The task: find one of 13 films with (11-20) faces that contain arsenic whose ionisation energy is 2.8 eV, within 0.1 eV. We calculate candidates one by one with PBEsol in Quantum ESPRESSO.

Earlier calculations give the mean nearest-neighbour distance of each candidate. The table lists them.

\begin{tabular}{lrrr}
\hline
candidate & crystal structure & film & mean nearest-neighbour distance (Å) \\
\hline
In2AsP(11-20) & R3m & 8.5 Å & 2.5590 \\
K4ZnAs2(11-20) & R-3m & 11.4 Å & 2.8267 \\
In5Sb2As3(11-20) & R3m & 4.4 Å & 2.6346 \\
AlGa3As3P(11-20) & R3m & 4.0 Å & 2.3611 \\
Mg2AsI(11-20) & P3m1 & 4.1 Å & 2.7207 \\
SrAs2O6(11-20) & P-31m & 7.4 Å & 1.8674 \\
Ga5Sb2As2P(11-20) & R3m & 6.2 Å & 2.4578 \\
AlGaAsN(11-20) & R3m & 3.5 Å & 1.9684 \\
GaInAsN(11-20) & – & 7 Å, As at the surface & 2.1545 \\
CaAlAs(11-20) & P3m1 & 7.9 Å & 2.6259 \\
Hg2AsI(11-20) & R3m & 6.8 Å & 2.5852 \\
AlAs(11-20) & wurtzite & 10.0 Å & 2.4344 \\
AlGa4As5(11-20) & R3m & 6.0 Å & 2.4431 \\
\hline
\end{tabular}

Earlier results for films with (11-20) faces that contain arsenic show that those with a larger mean nearest-neighbour distance mostly have a lower ionisation energy. We use this to guide the choice.

First we calculate Hg2AsI(11-20). We get 5.5 eV.

Above the target. Next comes K4ZnAs2(11-20), with a larger mean nearest-neighbour distance of 2.8267 Å. It gives 2.8 eV.

This is the crystal we are looking for, so the search ends.